Selection of a crystal from crystals that contain copper by its formation energy

Among 11 crystals that contain copper, one with a formation energy of -0.13 eV/atom is sought. The tolerance is 0.02 eV/atom. Calculations use vdW-DF3-opt2 in Quantum ESPRESSO 7.5 and cover one candidate per run.

The candidates and their known mean atomic masses are as follows.

| candidate | mean atomic mass (u) |
|---|---|
| GaCuS2 (I-42d) | 49 |
| Ti6TaCu4Mo (I4/mmm) | 68 |
| Cu5Sn (R32) | 73 |
| CuGeAsTe (R3m) | 85 |
| CdCu2SnS4 (I-42m) | 61 |
| AlCu5Hg2 (I4/mmm) | 93 |
| CuAuSn (I4/mmm) | 126 |
| Cu3Au2Sn (C2) | 117 |
| Cu2GeSe3 (Cm) | 73 |
| AlCd2Cu5 (I4/mmm) | 71 |
| AlCu5Au2 (I4/mmm) | 92 |

For crystals that contain copper, earlier results link the mean atomic mass to the formation energy. A higher mean atomic mass mostly means a higher formation energy. Candidates are chosen accordingly.

First, GaCuS2 is tried. Its formation energy is -0.67 eV/atom. The last result is too low. A crystal with a higher mean atomic mass is next. This is AlCu5Hg2, with a mean atomic mass of 93 u. It gives 0.02 eV/atom. A straight line through the last two results puts the target at a mean atomic mass of about 83 u. Among those left, CuGeAsTe comes nearest, at 85 u. It gives 0.01 eV/atom. The value lies above the target. So the next candidate should have a lower mean atomic mass. Ti6TaCu4Mo is chosen, at 68 u. Its result is -0.06 eV/atom. Since the value is too high, CdCu2SnS4 follows. Its mean atomic mass of 61 u is lower. The calculation gives -0.50 eV/atom. Outcome: no crystal found. Range expected for the mean atomic mass: 61 u to 68 u. This range follows from the results so far and the search rule. No untried candidate lies within it. Closest result: -0.06 eV/atom, obtained for Ti6TaCu4Mo. Runs made in total: five runs.